**Finding a crystal with a target maximum zone-centre phonon frequency without LO shift among crystals that contain silicon**

We screen 10 crystals that contain silicon for a maximum zone-centre phonon frequency without LO shift of 487 cm⁻¹, allowing 30 cm⁻¹, with sequential PBE calculations in GPAW 26.7.0. The table below lists the mean atomic mass, which we know in advance for all candidates.

| candidate | structure | mean atomic mass (u) |
|---|---|---|
| BaSi | Cmcm | 82.71 |
| SiGe | Pmm2 | 50.36 |
| CdSiN2 | R3m | 42.13 |
| LaTaSi2O8 | I-4m2 | 42.00 |
| Si2Ge3Sn3 | P3m1 | 78.77 |
| MgSiAs2 | I-42d | 50.56 |
| HfSiC2 | P-4m2 | 57.65 |
| Si5Ge | Pmma | 35.51 |
| Si3Ge7 | R3m | 59.27 |
| Si5GeSnC5 | R3 | 32.65 |

The choice of candidates follows a trend seen in earlier results for crystals that contain silicon. In these, a higher mean atomic mass usually comes with a lower maximum zone-centre phonon frequency without LO shift.

Our first calculation, for Si5GeSnC5, gives 770 cm⁻¹. Since the result is too high, the next candidate has a higher mean atomic mass. MgSiAs2 (50.56 u) gives 379 cm⁻¹. A linear estimate from the last two results places the target near a mean atomic mass of 45.61 u. The nearest remaining candidate, CdSiN2 with 42.13 u, yields 1042 cm⁻¹. A straight line through the last two results puts the target at a mean atomic mass of about 49.19 u. Of the remaining candidates, SiGe comes closest (50.36 u) and gives 459 cm⁻¹. This makes it the crystal sought, and the search stops here.